## Finding the pressure that gives HfCl3 (P6_3/mcm) a chosen lattice parameter c

At what pressure does the lattice parameter c of HfCl3 (P6_3/mcm) reach 5.895 Å, within 0.003 Å? We answer this with calculations using PBE+D3(BJ) in GPAW. Only the following settings are available for runs: 0, 0.5, 1, 1.5 and 2 GPa.

Starting at 2 GPa, we find 5.865 Å. Here pressure usually shortens the lattice parameters. With the value so far too low, that places the next run at 1 GPa, and the result there is 5.895 Å. That is within the tolerance, and the search is complete.